**Adjustment of pressure to reach the required minimum direct gap of LaYO3 (P3m1)**

The task is to determine the pressure that brings the minimum direct gap of LaYO3 (P3m1) to 6.245 eV within 0.005 eV. All runs use G0W0@PBE in VASP. The geometries used here come from an earlier relaxation with PBEsol. The accessible settings are limited to 0, 2.5, 5, 7.5 and 10 GPa.

A first calculation at 0 GPa returns 6.282 eV. The extreme setting used first gave a value above the target, so the search continues on one side only, with 5 GPa. The result is 6.248 eV. This satisfies the tolerance, so no further runs are needed. Total: two runs.